We now ask which of 11 crystals that contain nitrogen has a longitudinal speed of sound of 7.117 km/s, within 0.070 km/s. The longitudinal speed of sound is calculated with PET-OMat-S in UPET, one candidate at a time.

We already know the mean atomic mass of each crystal, and the table gives these values.

```
candidate,structure,mean atomic mass (u)
Zr2Ti2VN5,R3m,39.9
YSc3GaN5,Cm,36.4
AlMoN2,P3m1,37.7
Al2In3BN6,P31m,41.1
Ti4WCN4,P3m1,44.3
NbW2CN2,Cm,83.4
Hf2WMoN4,C2/m,86.6
Ta2Nb2CN3,P3m1,75.2
Ga2InSbN2,I-4m2,67.3
WMoN2,P-3m1,77.0
VWN2,Pmm2,65.7
```

To choose among the candidates, we use a trend seen in earlier results for crystals that contain nitrogen: those with a higher mean atomic mass mostly show a lower longitudinal speed of sound. Our starting candidate is Ti4WCN4. Its longitudinal speed of sound turns out to be 7.994 km/s. The result is above the target. We therefore choose a candidate with a higher mean atomic mass, namely VWN2 at 65.7 u, and obtain 7.388 km/s. The last two results give a linear estimate. The target should lie at a mean atomic mass of about 75.3 u. Among those left, Ta2Nb2CN3 is closest at 75.2 u. It yields 7.188 km/s. From a linear estimate based on the last two runs, the target should lie at a mean atomic mass near 78.6 u. The closest candidate left is WMoN2, with 77.0 u. Its result is 7.156 km/s. This is close enough to the target, so we have found the crystal in question.